Problem: find the pressure for which the calculated lattice parameter b of ZrHfSiO6 (P2) lies within 0.002 Å of 6.374 Å. Method: PBEsol, in Quantum ESPRESSO. Only the following settings are available for runs: 0, 0.5, 1, 1.5 and 2 GPa.

Starting at 0 GPa, we find 6.391 Å. Our current result is too high. We know that pressure usually shortens the lattice parameters, and this tells us to move to 1 GPa. There the value is 6.374 Å. The value falls within the tolerance, so no further runs are needed. In all, the search took two runs.